## Locating a crystal with a given minimum direct gap among films that contain silicon

For 15 films that contain silicon, a minimum direct gap of 3.30 eV is sought, within 0.10 eV. One candidate at a time is calculated, using r2SCAN in VASP. Values of mean nearest-neighbour distance from earlier calculations are available for all candidates. They are shown here.

```
candidate,crystal structure,film,mean nearest-neighbour distance (Å)
CuSi2N3(110),Cmc2_1,4.7 Å,1.714
MgSiAs2(110),I-42d,10.5 Å,2.387
SnSiO4(010),P2_12_12,9.8 Å,1.759
Ca2Si(111),antifluorite,4.1 Å,3.099
TiSiC2(11-20),P3m1,6.5 Å,1.864
Si3N4(0001),P6_3/m,4.4 Å,1.661
CdAg2SiTe4(100),I-42m,9.4 Å,2.605
SiGeO4(001),P-42_1m,16.7 Å,1.791
GaSiO3(11-20),P-31m,7.0 Å,1.748
SiO2(110),C222_1,8.8 Å,1.591
HfSiO4(110),I4_1/amd,4.6 Å,1.721
BeSiAs2(110),I-42d,11.3 Å,2.263
TiSiO4(010),Cmmm,6.3 Å,1.778
HfSiC2(11-20),R3m,5.0 Å,1.921
HfSiSe(100),P4/nmm,7.2 Å,2.599
```

It has been found for films that contain silicon that, where the mean nearest-neighbour distance is larger, the minimum direct gap is mostly smaller. This guides the search. For Ca2Si(111), taken first, a minimum direct gap of 1.26 eV is found. Too low a value is found. Next comes MgSiAs2(110), whose mean nearest-neighbour distance is smaller, at 2.387 Å. The result is 1.17 eV. Against the rule of thumb, MgSiAs2(110) led away from the target. Clearly, the mean nearest-neighbour distance does not decide everything. Further candidates are tried. To bring the value up, CuSi2N3(110) is taken next, since its mean nearest-neighbour distance is smaller (1.714 Å). The result is 3.08 eV. The target is placed at a mean nearest-neighbour distance of about 1.636 Å by a straight line. The nearest candidate left is Si3N4(0001), with 1.661 Å. It gives 1.77 eV. For Si3N4(0001), the value moved the wrong way. The mean nearest-neighbour distance is therefore not the only factor. The search goes on. To go up, the next choice is SiO2(110), whose mean nearest-neighbour distance of 1.591 Å is smaller. It gives 3.36 eV. The crystal sought has therefore been found.